### Pressure as a route to a target lattice parameter c in Al2SbP (R3m)

The pressure is varied until the lattice parameter c of Al2SbP (R3m) comes to 20.162 Å, within 0.030 Å. The runs use r2SCAN in the unnamed plane-wave code. The available settings are 0, 2, 4, 6 and 8 GPa, and no others can be run.

The first setting is 0 GPa, and it gives 20.268 Å. So far the result is too high. It is known that pressure usually shortens the lattice parameters. This points to 2 GPa as the next setting, which gives 20.094 Å. The target of 20.162 Å lies between the results for 0 GPa and 2 GPa, which are neighbouring settings. Neither result is within the tolerance. The closer one is 2 GPa, with 20.094 Å. A straight line between the two results reaches the target at about 1.2 GPa.